The question is at what biaxial strain in the (110) plane the mean nearest-neighbour distance of LiCl (rock salt) equals 2.4795 Å, give or take 0.0030 Å. Each run is a PET-OMAD-S calculation in UPET 0.3.1. Keep in mind that runs are restricted to -2, -1, 0, +1 and +2 %.

A first run at 0 % comes out at 2.5320 Å. We are too high at the moment. Since stretching a crystal usually moves its atoms apart, -2 % is the sensible next step. It comes out at 2.4814 Å. So the setting is -2 %, giving 2.4814 Å against a target of 2.4795 Å. In total the search took two runs.